## Worked example: searching crystals that contain tantalum for a target density of states near the Fermi level

Let us find, among 11 crystals that contain tantalum, one whose density of states near the Fermi level is 0.99 states/eV per atom within 0.02 states/eV per atom. We calculate the candidates one by one with PBEsol in the unnamed code.

Here is the volume per atom of each candidate, taken from earlier calculations.

\begin{tabular}{lrr}
\hline
candidate & structure & volume per atom (Å³) \\
\hline
HfTa3CN3 & Pm-3m & 10.80 \\
Ta2VCN2 & P3m1 & 10.14 \\
ZrTaC2 & I4\_1/amd & 11.73 \\
TaAu & P4/nmm & 17.20 \\
TaCrN2 & I4mm & 10.94 \\
Zr2TaC2N & P-3m1 & 11.78 \\
TaAl2 & I4/mmm & 16.35 \\
HfTaNbRu3 & P4mm & 15.84 \\
TiTaSi4 & Amm2 & 14.25 \\
ZrTaC2 & C2/m & 11.73 \\
TaNbSi & P3m1 & 17.19 \\
\hline
\end{tabular}

Among crystals that contain tantalum, a larger volume per atom has mostly gone with a higher density of states near the Fermi level in earlier results, which tells us where to look. The first candidate is ZrTaC2 (I4_1/amd). Its density of states near the Fermi level comes out as 0.27 states/eV per atom. Since the result is too low, TaNbSi comes next. Its volume per atom of 17.19 Å³ is larger. The calculation gives 0.49 states/eV per atom. Being below the target, the result points to a larger volume per atom. For TaAu (volume per atom 17.20 Å³), the calculation gave 0.98 states/eV per atom. So this crystal is the one we were looking for.